Which of these 16 crystals that contain strontium has a shear modulus of 33.00 GPa, to within 3.00 GPa? We find out by calculating candidates one after another with SevenNet-0 in SevenNet. The mean nearest-neighbour distance for each candidate is already known from earlier calculations:

| candidate | structure | mean nearest-neighbour distance (Å) |
|---|---|---|
| Sr6SeCN2 | P4/mmm | 2.732 |
| Sr2ZrIrO6 | P4/mmm | 2.192 |
| Ba3SrIn4O10 | P1 | 2.230 |
| SrCaNb2O6 | P4/mmm | 2.194 |
| K2Ba3Sr3 | R3m | 4.170 |
| SrCaTa2O6 | P4/mmm | 2.183 |
| Sr5Sb2PO12 | P-1 | 2.024 |
| SrCaF4 | P4/mmm | 2.441 |
| BaSrZrNbO6 | P4mm | 2.238 |
| SrCaV2O6 | P4/mmm | 2.084 |
| SrEuSe2 | P4/mmm | 3.120 |
| BaSrHfTiO6 | Cm | 2.118 |
| BaSrHfSnO6 | P4/nmm | 2.248 |
| SrGdCu10 | P6/mmm | 2.587 |
| SrSn2PbO6 | P4/mmm | 2.226 |
| Sr2HfTiO6 | Fm-3m | 2.159 |

Earlier results for crystals that contain strontium show that a larger mean nearest-neighbour distance mostly goes with a lower shear modulus. We use that to guide the choice.

1. For the first candidate, BaSrHfSnO6, the shear modulus is 89.69 GPa.
2. Above target, so on to SrEuSe2, where the mean nearest-neighbour distance is larger (3.120 Å). It gives 23.48 GPa.
3. That is too low, so we move to a crystal with a smaller mean nearest-neighbour distance: Sr6SeCN2, at 2.732 Å. It gives 26.18 GPa.
4. Since the value is too low, we try SrGdCu10, which has a smaller mean nearest-neighbour distance of 2.587 Å. Result: 32.91 GPa.

That matches the target of 33.00 GPa, and the search ends with this crystal.